Finding the pressure at which Cr (bcc) reaches a target Fermi velocity

I looked for the pressure that brings the Fermi velocity of Cr (bcc) to 5.370 ×10⁵ m/s, within 0.009 ×10⁵ m/s, using PBEsol in GPAW and trying one setting after another. I should add that I can only run the calculations at 0, 3, 6 and 9 GPa and at nothing in between.

At 6 GPa, the first calculation came out at 5.499 ×10⁵ m/s. Since the result was too high and one point alone gives no direction, I added a run at 3 GPa, which came out at 5.438 ×10⁵ m/s. On a straight line through the previous two points the target falls at about -0.3 GPa. Taking the nearest setting, 0 GPa, gave 5.375 ×10⁵ m/s. Since this lies within the tolerance, the search was complete after three runs.

Here are all the runs I just described, in the order I made them:

| pressure (GPa) | mean Fermi velocity (×10⁵ m/s) |
|---|---|
| 6 | 5.499 |
| 3 | 5.438 |
| 0 | 5.375 |